# Searching crystals of space group R32 that contain oxygen for a given minimum direct gap

I wanted to find, among 9 crystals of space group R32 that contain oxygen, one with a minimum direct gap of 2.30 eV give or take 0.10 eV. Each candidate was calculated in turn with r2SCAN+rVV10 in the unnamed plane-wave code.

The table below lists the formation energy of every candidate, as known from earlier calculations.

| candidate | formation energy (eV/atom) |
|---|---|
| MgHfAl2O6 | −3.2989 |
| BaGeO3 | −2.0688 |
| SrGeO3 | −2.2116 |
| PbGeO3 | −1.3635 |
| HfAl2PbO6 | −2.8460 |
| BaHfAl2O6 | −3.2150 |
| SrHfAl2O6 | −3.3525 |
| GeSnO3 | −1.3109 |
| CaHfAl2O6 | −3.4137 |

For crystals of space group R32 that contain oxygen, earlier results show that those with a higher formation energy mostly have a smaller minimum direct gap, so I used that to guide the choice. First I calculated BaHfAl2O6 and got 3.82 eV. Since the value is too high, the next choice is SrGeO3, whose formation energy is higher at −2.2116 eV/atom. The result is 2.31 eV. That matches 2.30 eV, so this is the crystal I was after, found in two runs.